Which of 10 crystals that contain aluminium has a volume per atom of 28.40 Å³, within 0.80 Å³? We calculate volume per atom for one candidate at a time, at the LAK level with VASP 6.6.1.

Known values of mean atomic mass for all candidates are given in the following table.

| candidate | mean atomic mass (u) |
|---|---|
| AlB2PN2 (P3m1) | 17.93 |
| AlInBi2 (P-4m2) | 139.94 |
| TiAl2Ni (P4/mmm) | 40.13 |
| AlSnTe2 (P4/mmm) | 100.22 |
| InAlN2 (P-6m2) | 42.45 |
| LiAlSi (half-Heusler) | 20.67 |
| TaAlO4 (Cmmm) | 45.32 |
| Al4Ni3Ag (Cmmm) | 48.98 |
| Al4Sb3As (P-43m) | 68.52 |
| AlGaO3 (cubic perovskite) | 28.94 |

For crystals that contain aluminium, earlier results show that a higher mean atomic mass mostly goes with a larger volume per atom. This trend guides the choice of the next candidate. First in line is LiAlSi, with a volume per atom of 17.27 Å³. Since the value is too low, Al4Sb3As is tried next, having a higher mean atomic mass of 68.52 u. It yields 28.85 Å³. Matching the target of 28.40 Å³, this crystal is the one sought, found after two runs.